The task is to find the biaxial strain in the (001) plane that gives MgV3Cu3Pd (P4mm) a strain normal to the plane of 1.7 % within 0.3 %. Each run is a PBEsol calculation in GPAW. We can run the calculations at -2.4, -1.2, +1.2 and +2.4 % and at no other setting.

A first calculation at -2.4 % returns 3.0 %. So far the value is too high. The next setting follows from the fact that a crystal that is stretched in a plane usually gets thinner across it, which points to +1.2 %. Its result is -1.6 %.

A straight line through the last two runs reaches the target at about -1.4 %. The nearest available setting is -1.2 %, which gives 1.5 %. With this result inside the tolerance, the search is complete after three runs.